Finding the biaxial strain in the (001) plane that gives Mg3Zn4CdO8 (Pm) the wanted mean nearest-neighbour distance

For Mg3Zn4CdO8 (Pm), we search for the biaxial strain in the (001) plane that gives a mean nearest-neighbour distance of 1.9728 Å, within 0.0010 Å. Each run uses r2SCAN in VASP 6.6.1. The workflow accepts only -1.2, 0, +1.2 and +2.4 % as settings, so the answer has to come from this list.

We begin with -1.2 %, which gives 1.9697 Å.

With the value too low, we turn to 0 %, because stretching a crystal usually moves its atoms apart. This run gives 1.9763 Å. We find no setting that hits 1.9728 Å. The results for -1.2 % and 0 % sit on either side of it, both outside the tolerance. Of the two, -1.2 % is closer, with 1.9697 Å. A straight line through both results crosses 1.9728 Å near -0.6 %.